The task is to find the biaxial strain in the (001) plane at which the minimum direct gap of AlInAs2 (P-4m2) reaches 0.66 eV, within 0.01 eV. PBEsol calculations in VASP provide the answer. We can run calculations only at -2.4, -1.2, 0, +1.2 and +2.4 %.

The first run, at 0 %, gives 0.64 eV.

That is too low, and one run does not show which way to go, so the second run uses -1.2 %. It gives 0.66 eV.

The result lies within the tolerance, which ends the search after two runs.